At what biaxial strain in the (110) plane does GaCuSe2 (I-42d) reach an extinction coefficient at 589 nm of 1.14, within 0.02? I addressed this with a series of r2SCAN calculations in VASP 6.6.1. Calculations can be carried out only at the following settings: -1.6, -0.8, 0, +0.8 and +1.6 %.

The initial calculation at +1.6 % resulted in 1.22. Starting from an extreme setting gave a value that was too high. With every remaining setting on one side, 0 % was tried next, and the result was 1.06. A straight line through the last two runs reaches the target at about +0.80 %. The nearest available setting is +0.8 %, which gave 1.15. This is close enough to 1.14 to fall within the tolerance, so no further runs were needed.